## Finding a crystal with a set band gap among crystals that contain lead

The question is which of 13 crystals that contain lead has a band gap of 2.6 eV, within 0.2 eV. The band gap is calculated with LDA in SIESTA 5.4.2, one candidate at a time. The geometries come from a prior relaxation with r2SCAN.

Known mean atomic masses of the candidates:

| candidate | structure | mean atomic mass (u) |
|---|---|---|
| Al2PbB2O7 | R32 | 33 |
| Ge2PbTe2Se | Cm | 114 |
| MgHgGePbAs4 | I-4 | 101 |
| Pb2TeSe | P4mm | 155 |
| SrHf2Si6PbO18 | P312 | 40 |
| K2GePbO4 | C2 | 53 |
| KLi3PbO4 | P-1 | 37 |
| BaSn2PbO6 | P4/mmm | 68 |
| PbZrO3 | P4mm | 69 |
| AgAuPb3 | C2 | 185 |
| TiSnPb2O6 | Fm-3m | 68 |
| MgSn2PbTe4 | P2/m | 122 |
| Zn2Pb2SeS3 | P3m1 | 90 |

Among crystals that contain lead, a higher mean atomic mass mostly goes with a smaller band gap. Earlier results show this. The search uses it as a guide.

The first candidate is Ge2PbTe2Se. Its band gap comes out as 0.5 eV.

The result falls short. The search moves to a lower mean atomic mass. The candidate is K2GePbO4, at 53 u. The result is 2.8 eV.

This is the crystal looked for. The search concludes.